The study seeks the biaxial strain in the (0001) plane at which ZrTi2N3 (P-3m1) has a mean nearest-neighbour distance of 2.178 Å, within 0.003 Å. We run PET-MAD-S 1.6 in UPET 0.3.1 to find it. Runs are available at -3, -1.5, 0, +1.5 and +3 % and at no other setting.

The first run, at -1.5 %, gives 2.152 Å. It is known that stretching a crystal usually moves its atoms apart. As the present result is too low, the search continues with 0 % and finds 2.165 Å.

A straight line through the two latest points meets the target near +1.5 %. At +1.5 %, the closest available setting, we obtain 2.179 Å. This falls inside the tolerance, and no further run is needed.